This search looked among 14 crystals that contain aluminium for one with a refractive index of 1.630, within 0.060, calculating one candidate after another with PBEsol in VASP 6.6.1. For each candidate the band gap was known from earlier calculations, as listed in the following table.

```
candidate     structure  band gap (eV)
KAlSiO4            P6_3           4.53
Al2InAsP2         I-4m2           1.41
Al2O3              Cmcm           4.47
LuScAlInO6           R3           3.50
Al3InO4            Amm2           2.15
AlGa2InO6         P-3m1           2.15
YScAl2N4           C2/m           0.65
Al2InSi3C3N3       P31m           2.90
SrLaAlO4           I4mm           3.02
MgAl4PbO8         F-43m           1.96
Al4GaInP6          C222           1.48
LiAlO2         P4_12_12           4.63
AlGa3P4           P-4m2           1.46
BaLaAlO4           I4mm           2.65
```

The candidates were ordered using earlier results for crystals that contain aluminium: in those, a larger band gap mostly meant a lower refractive index.

Al4GaInP6 came first and gave a refractive index of 3.013. Being too high, the result pointed to a larger band gap. LiAlO2 (4.63 eV) was calculated next and gave 1.667. The crystal sought had been found, after two runs.